We have 14 crystals of space group I-42m. We look for one with a density of 5.3 g/cm³, within 0.1 g/cm³. Each candidate is calculated separately with optB88-vdW, using CP2K. The table lists the known mean atomic mass of each candidate.

| candidate | mean atomic mass (u) |
|---|---|
| ZnCu2PbS4 | 66.0 |
| LiAg2PS4 | 47.7 |
| HfZnCu2S4 | 62.4 |
| SrLi2SnS4 | 43.6 |
| Cu2ZnSnS4 | 54.9 |
| KAg2PS4 | 51.8 |
| AlCd2AgSe4 | 84.4 |
| NaAg2PS4 | 49.7 |
| InCd2AgSe4 | 95.4 |
| RbAg2PS4 | 57.6 |
| CsRbHf2Cu2N4 | 75.8 |
| TlCd2AgSe4 | 106.6 |
| GaCd2AgSe4 | 89.8 |
| SrCaTi2O6 | 31.9 |

Among crystals of space group I-42m, a higher mean atomic mass mostly goes with a higher density. This is known from earlier results, and it guides our choice. We start with SrLi2SnS4. The result is 3.2 g/cm³. We are too low. A crystal with a higher mean atomic mass should help. GaCd2AgSe4 has 89.8 u and gives 5.3 g/cm³. This crystal meets the target of 5.3 g/cm³. We stop after two runs.